We determine the pressure at which the change in volume per atom of W (bcc) reaches −3.547 % to within 0.200 %, using r2SCAN calculations performed with the unnamed plane-wave code. In the present work, only the settings 4, 8, 12 and 16 GPa were accessible to calculation.

The search starts at 4 GPa and returns −1.208 %. A result that is too high at the outermost setting leaves only one direction open. The subsequent run therefore used 8 GPa, for which the value was −2.352 %. The straight line through the preceding two runs meets the target at roughly 12.2 GPa. At the nearest available setting, 12 GPa, the result is −3.438 %. The value thus meets the target of −3.547 % within the stated tolerance, and the search ends here after three runs.